The question was which of 11 films with (010) faces reaches an electron affinity of 3.867 eV within 0.100 eV, and we answered it by calculating one candidate at a time with r2SCAN in the unnamed code.

For each candidate the band gap is already known from earlier calculations:

```
candidate           crystal structure    film  band gap (eV)
ZnCd2Hg3Te3S3(010)                 Cm  19.5 Å          0.450
In3Sb2As(010)                    Imm2  13.8 Å          0.600
BaH2(010)                        Pnma   4.1 Å          3.245
AlGaAsP(010)                       Cm  17.7 Å          1.335
Ag2GeTeS2(010)                   Imm2  17.8 Å          0.490
NbAlO4(010)                      Pbcn  16.9 Å          3.101
Mg2ZnO3(010)                     Immm   8.6 Å          3.129
MgHgS2(010)                        Cm   6.2 Å          2.182
SrCa4O5(010)                     C2/m   6.8 Å          2.603
Cu2GeS3(010)                     Imm2   5.5 Å          0.182
AlIn4Sb5(010)                      Cm   6.9 Å          0.437
```

In earlier results for films with (010) faces, the electron affinity was mostly smaller where the band gap was larger. The search uses this as a guide. The search began with Ag2GeTeS2(010), with a result of 4.686 eV. The result exceeds the target, so the next choice was AlGaAsP(010), with its larger band gap of 1.335 eV. It gives 4.221 eV. The last two results, taken on a straight line, call for a band gap near 1.978 eV, and the best match remaining, MgHgS2(010) with 2.182 eV, gives 3.920 eV. The target, 3.867 eV, is thus matched within the tolerance, and the search ends with this crystal after three runs.